## Screening crystals that contain titanium by electronic permittivity

Goal: an electronic permittivity of 7.1, to within 0.2. The candidates are 12 crystals that contain titanium. PBE calculations in the unnamed plane-wave code are run for one at a time. Earlier calculations give the band gap of each candidate. The table lists them.

```
candidate	band gap (eV)
BaSrTi2O6 (Fm-3m)	1.81
BaTiO3 (cubic perovskite)	1.78
TiO2 (P3_121)	3.37
Zr2HfTiO8 (Pmm2)	2.30
Cs4TiGeCl12 (R-3m)	2.28
SrTiO3 (cubic perovskite)	1.84
SrTiO3 (I4/mcm)	1.92
HfTiO4 (I4_1/amd)	3.56
Ti3Sn3N8 (P-6)	1.48
TiO2 (C222_1)	3.29
TiSiO4 (F-43m)	4.04
HfTi3O8 (P-4m2)	2.42
```

The choice is guided by earlier results. In crystals that contain titanium, a larger band gap mostly comes with a lower electronic permittivity.

The search begins with BaSrTi2O6. It gives 6.5.

This falls short. A smaller band gap should help, so Ti3Sn3N8 is tried. Its band gap is 1.48 eV, its result 7.0.

Close enough. This is the crystal with a result near 7.1, and no more candidates are needed.